### Volume per atom of GeO2 (P4_12_12) as a function of biaxial strain in the (110) plane

This search uses PBEsol in VASP 6.6.1 to find out at which biaxial strain in the (110) plane the volume per atom of GeO2 (P4_12_12) comes to 14.674 Å³, within 0.030 Å³. The available settings are limited to -1.6, -0.8, 0, +0.8 and +1.6 %.

Run one is at 0 % and comes out at 14.851 Å³. So far the result is too high, and stretching a crystal usually gives it more volume. That points to -1.6 %, and the run there gives 14.515 Å³. By a linear estimate from the last two points, the target sits at about -0.84 %. The run at -0.8 %, the closest available, gives 14.683 Å³. This result is within tolerance, and the search is done.

The table below lists every run described above, in the order in which it was made.

| strain (%) | volume per atom (Å³) |
|---|---|
| 0 | 14.851 |
| -1.6 | 14.515 |
| -0.8 | 14.683 |